**Co (hcp): the pressure that gives the wanted maximum zone-centre phonon frequency without LO shift**

The pressure at which the maximum zone-centre phonon frequency without LO shift of Co (hcp) reaches 283.5 cm⁻¹, within 3.0 cm⁻¹, is sought by calculations with PBEsol in VASP 6.6.1. No settings other than 0, 5, 10, 15 and 20 GPa were considered in the runs.

The first calculation, at 0 GPa, results in 267.4 cm⁻¹.

The first run was made at the extreme setting and gave a value that is too low, so only settings on one side remain. The next run, at 10 GPa, gives 301.6 cm⁻¹.

A linear estimate from the last two runs places the target at about 4.7 GPa, so the nearest available setting, 5 GPa, is used. It gives 285.3 cm⁻¹.

This is within the tolerance, and the search is ended.